**Finding the pressure at which CaMgSO (R3m) reached a chosen band gap**

The question was at which pressure CaMgSO (R3m) would have a band gap of 2.15 eV, to within 0.01 eV. Calculations with PBEsol in GPAW 26.7.0 were used to answer it. For this question, the available settings were 0, 2.5, 5 and 7.5 GPa, and each run used one of these values.

At 0 GPa, the first calculation gave 2.09 eV. With the first result too low at the outermost setting, only one direction was left to search. I then ran 5 GPa, and it gave 2.21 eV. The last two runs, joined by a straight line, pointed to about 2.5 GPa. Since the nearest available setting was 2.5 GPa, the run was made there. It gave 2.15 eV. Since this lay within the tolerance, no further runs were needed, and three runs had been made in total.